### Selecting among crystals that contain indium by effective electron mass

Among 10 crystals that contain indium, one is sought whose effective electron mass is 0.278 mₑ, within 0.010 mₑ. Each candidate is calculated in turn, using PBEsol in VASP. The table below lists the band gap of each candidate. These values come from earlier calculations.

```json
[
  {"candidate": "In2CdSnP4 (I-42m)", "band gap (eV)": 0.46},
  {"candidate": "Al4In2As5P (Cm)", "band gap (eV)": 1.18},
  {"candidate": "YAlGaInN4 (Cm)", "band gap (eV)": 1.20},
  {"candidate": "Sc3GaInN5 (Cm)", "band gap (eV)": 0.99},
  {"candidate": "RbInBrCl (P4mm)", "band gap (eV)": 2.42},
  {"candidate": "YIn2BN4 (I4/mmm)", "band gap (eV)": 0.57},
  {"candidate": "InAlSb2 (R3m)", "band gap (eV)": 0.40},
  {"candidate": "Al4GaIn2BN8 (Cm)", "band gap (eV)": 1.92},
  {"candidate": "Y3In2N5 (R-3m)", "band gap (eV)": 0.80},
  {"candidate": "YInO3 (Pm)", "band gap (eV)": 1.96}
]
```

Earlier results for crystals that contain indium show that those with a larger band gap mostly have a larger effective electron mass. This guides the choice.

1. The first candidate is Al4In2As5P. Its effective electron mass comes out as 0.101 mₑ.
2. Since this is too low, Al4GaIn2BN8 is chosen next. Its band gap, 1.92 eV, is larger. It gives 0.243 mₑ.
3. A straight line through the last two results puts the target at a band gap of about 2.10 eV. Of the candidates left, YInO3 comes nearest, at 1.96 eV. It gives 0.310 mₑ.

The wanted band gap lies between 1.92 eV and 1.96 eV, judging by the results and the rule that guided the search. No untried candidate falls in this range. The search therefore ends here, after three runs. The closest value was 0.310 mₑ, for YInO3.